# Setting the width of the top valence band of GaAs (zinc blende) by isotropic strain

At which isotropic strain does the width of the top valence band of GaAs (zinc blende) reach 3.67 eV, within 0.03 eV? PBEsol calculations in the unnamed code are used to find out. Runs are available only at -3, -2.5, -2, -0.5, 0, +0.5, +1 and +1.5 %.

At 0 %, the starting point, the result is 3.36 eV.

Too low, but one run gives no direction. A second run at +0.5 % yields 3.29 eV.

From the last two runs, a straight line places the target at roughly -2.21 %, so the nearest available setting, -2 %, is run next and gives 3.66 eV.

The search is complete after three runs, since this value is within the tolerance.